# La3TiAl2O9 (Cmmm): choice of biaxial strain in the (001) plane for a target mean nearest-neighbour distance

Question: which biaxial strain in the (001) plane brings the mean nearest-neighbour distance of La3TiAl2O9 (Cmmm) to 2.060 Å, within 0.001 Å? Method: SevenNet-0 in SevenNet. Runs are available only at -0.8, 0, +0.8 and +1.6 %.

The first calculation is done at −0.8 %. It gives 2.046 Å. A value that is too low calls for a change of setting. It is known that stretching a crystal usually moves its atoms apart. This points to +0.8 %. With +0.8 %, the value is 2.057 Å.

The last two points, joined by a straight line, meet the target at about +1.24 %. The closest setting on offer is +1.6 %. There the value is 2.062 Å. The search ends without a match. The target of 2.060 Å falls between the results for the neighbouring settings +0.8 % and +1.6 %. Neither result is within the tolerance. The best is +1.6 %, with 2.062 Å. A straight line between them would reach the target at about +1.28 %.